The question here is which of 11 crystals that contain aluminium has a minimum direct gap of 2.4 eV, to within 0.1 eV. I calculated the minimum direct gap of the candidates one after another with mBJ, using VASP. The structures used here had been relaxed with PBEsol in advance.

For all candidates the mean atomic mass is available beforehand. I list it in the following table.

| candidate | mean atomic mass (u) |
|---|---|
| Al3InHg2Se8 (C2) | 88 |
| ScAl2In3N6 (P3m1) | 44 |
| Al2GaInO6 (Cm) | 33 |
| YAl2InN4 (P3m1) | 39 |
| ScAlBi2O6 (P4/mmm) | 59 |
| CaHfAl2O6 (Imm2) | 37 |
| LaYAl2O6 (I-42m) | 38 |
| AlInCu2O4 (C2/m) | 42 |
| Al3GaIn2N6 (Cm) | 39 |
| ScAlN2 (C2/m) | 25 |
| AlGa3Sb4 (Pmm2) | 90 |

I chose candidates using a trend seen in earlier results for crystals that contain aluminium: those with a higher mean atomic mass mostly have a smaller minimum direct gap.

The first candidate was LaYAl2O6, for which I obtained a minimum direct gap of 5.0 eV. Since the result is above the target, the next candidate was Al3InHg2Se8, with a higher mean atomic mass of 88 u. This gave 2.1 eV. That is too low. Moving to a lower mean atomic mass, I calculated ScAlBi2O6, whose mean atomic mass is 59 u, and found 2.2 eV. With the result too low, I selected AlInCu2O4, which has a lower mean atomic mass of 42 u. It yielded 1.5 eV. The result for AlInCu2O4 moved away from the target, contrary to the rule of thumb, so the mean atomic mass is evidently not all that matters. I continued the search nonetheless. Since the result is below the target, the next candidate was YAl2InN4, with a lower mean atomic mass of 39 u. This gave 2.4 eV. The crystal thus meets the criterion, and the search was complete after five runs.